**Search of crystals that contain bromine for a given density**

Search across 11 crystals that contain bromine. Target density: 6.422 g/cm³ ± 0.100 g/cm³. Each candidate is run with rSCAN in GPAW.

Known mean atomic mass for each candidate:

| candidate | structure | mean atomic mass (u) |
|---|---|---|
| Cs2TeBr6 | Fm-3m | 97.0 |
| TiSnBr6 | Fm-3m | 80.8 |
| CuBr | zinc blende | 71.7 |
| Na2TeBr6 | Fm-3m | 72.6 |
| Cs2BrF | P4/mbm | 91.2 |
| Na4Br3Cl | Pm-3m | 45.9 |
| Na2BrCl | P4/mmm | 40.3 |
| Na4BrCl3 | Pm-3m | 34.8 |
| TlBr | rock salt | 142.1 |
| LiBr | wurtzite | 43.4 |
| RbBr | CsCl type | 82.7 |

Among crystals that contain bromine, earlier results link a higher mean atomic mass to a higher density in most cases. The search uses this to pick the next candidate.

First candidate: Cs2BrF. Density: 4.253 g/cm³.

Result too low. Next candidate TlBr, mean atomic mass 142.1 u, higher than before. Result 6.372 g/cm³.

This crystal is the one the search was looking for.